Of 13 crystals of space group R3m, one with an elastic constant C11 of 65.62 GPa, within 9.00 GPa, is sought. Each candidate is calculated in turn with PET-OMat-S in UPET 0.3.1. The mean nearest-neighbour distance of each candidate is known from earlier calculations:

```
candidate    mean nearest-neighbour distance (Å)
Zr2Co2SbP                                   2.47
NaZrS2                                      2.68
Co2NiPd2                                    2.53
In4AsP2N                                    2.45
Zn5Cd2Te6S                                  2.65
Al4GaSb2As3                                 2.52
B7Sb2As2P3                                  2.05
MgHgS2                                      2.50
NaBiPI                                      2.96
AlGa4P5                                     2.38
AlBSb2                                      2.41
CaMgFe4O8                                   2.01
Ga4InP5                                     2.40
```

The choice is guided by earlier results for crystals of space group R3m, in which those with a larger mean nearest-neighbour distance mostly have a lower elastic constant C11.

For MgHgS2, the first candidate, the elastic constant C11 is 81.83 GPa.

Since the last result is too high, the next candidate has a larger mean nearest-neighbour distance: Co2NiPd2, at 2.53 Å, giving 313.12 GPa.

Result for Co2NiPd2: further from the target, against expectation from mean nearest-neighbour distance. The search continues nonetheless. Since the last result is too high, the next candidate has a larger mean nearest-neighbour distance: NaBiPI, at 2.96 Å, giving 57.44 GPa.

This crystal is the one sought, and the search ends.